# Search among crystals of space group Fm-3m for a crystal with a given maximum zone-centre phonon frequency without LO shift

Among 10 crystals of space group Fm-3m, we look for one with a maximum zone-centre phonon frequency without LO shift of 475.7 cm⁻¹ within 20.0 cm⁻¹, calculating candidates one at a time with PBE in VASP 6.6.1. The table lists the volume per atom of each candidate from previous calculations.

| candidate | volume per atom (Å³) |
|---|---|
| ScTaGe2O6 | 13.1 |
| Sr2ZrTiO6 | 13.3 |
| Ba2MgTeO6 | 13.8 |
| NbW3 | 16.5 |
| ScTaPb2Se6 | 27.2 |
| Sr2CaMoO6 | 14.4 |
| ZrTiGe2O6 | 12.8 |
| K2TaBiO6 | 14.0 |
| Cs2RbInF6 | 22.4 |
| Ba2TiPbO6 | 14.6 |

Since earlier results for crystals of space group Fm-3m show that a larger volume per atom mostly goes with a lower maximum zone-centre phonon frequency without LO shift, the choice follows this trend.

1. The first candidate, K2TaBiO6, gives 785.4 cm⁻¹.
2. This is too high, so a crystal with a larger volume per atom follows: Cs2RbInF6 (22.4 Å³), which gives 469.4 cm⁻¹.

This result is within tolerance of the target, so this is the crystal sought.